At what pressure does the mean nearest-neighbour distance of Ni3PdSi2 (P-3m1) reach 2.3783 Å, to within 0.0010 Å? We answer this with calculations using MACE-MPA-0 in MACE 0.3.16. Only the settings 0, 1.5, 3, 4.5 and 6 GPa are open to calculation, and no values in between can be tried.

The first run, at 0 GPa, gives 2.3843 Å.

So far the value is too high. Physics gives a clear hint here: pressure usually brings the atoms closer together. Following that hint, we move to 1.5 GPa and obtain 2.3787 Å.

That is close enough to the target of 2.3783 Å, so we stop.